**Screening crystals that contain rubidium by maximum zone-centre phonon frequency without LO shift**

For 12 crystals that contain rubidium, a maximum zone-centre phonon frequency without LO shift of 282 cm⁻¹ is sought, within 10 cm⁻¹. One candidate at a time is calculated, using PET-MAD-S 1.6+D3(BJ) in UPET.

For each candidate, volume per atom has already been calculated. The results are given in the table.

```
candidate    structure  volume per atom (Å³)
CsRbTiF6          P3m1                16.872
Rb4TiPtBr12      P-3m1                31.292
Rb4SrSe2F2      P4/mmm                42.701
Rb4TiPtH12       P-3m1                15.260
PaRbF6            Cmme                18.302
Rb2CdCl2F2      P4/mmm                26.745
Rb2TaNbS6        Fm-3m                22.890
RbLaF4            R-3m                18.717
Rb4TiPtCl12      P-3m1                26.663
RbLuO2            R-3m                16.028
Rb5PF2          P4/mmm                33.963
Rb2MgZnF6       P4/mmm                13.423
```

Earlier results are available for crystals that contain rubidium. They show that those with a larger volume per atom mostly have a lower maximum zone-centre phonon frequency without LO shift, and the candidates are chosen accordingly.

First, RbLaF4 is calculated. The result is 415 cm⁻¹. The value is too high. The next candidate, Rb2TaNbS6, has a larger volume per atom (22.890 Å³). For it, 464 cm⁻¹ is obtained. For Rb2TaNbS6, the value moved the wrong way. The volume per atom is therefore not the only factor. The search goes on. We are above the target. We pick a crystal with a larger volume per atom. That is Rb4TiPtCl12, with 26.663 Å³, and it gives 360 cm⁻¹. The last two results are joined by a straight line. It meets the target near a volume per atom of 29.493 Å³. So Rb4TiPtBr12 is taken, at 31.292 Å³, and gives 286 cm⁻¹. This is the crystal that was looked for, and the search ends.